### HfSiC2 (P3m1): reaching a target uniaxial stress by varying the strain along [0001] under uniaxial stress

Question: at which strain along [0001] under uniaxial stress does the uniaxial stress of HfSiC2 (P3m1) reach 1.648 GPa, within 0.300 GPa? Calculations with PBEsol in Quantum ESPRESSO 7.5 answer it. Runs are available only at -2, -1, +1 and +2 %.

The first run is at −2 %. It gives −2.752 GPa.

The value so far is too low. Since more stretching needs more tensile stress, the next setting is +1 %. It gives 1.595 GPa. This is within the tolerance. The search ends.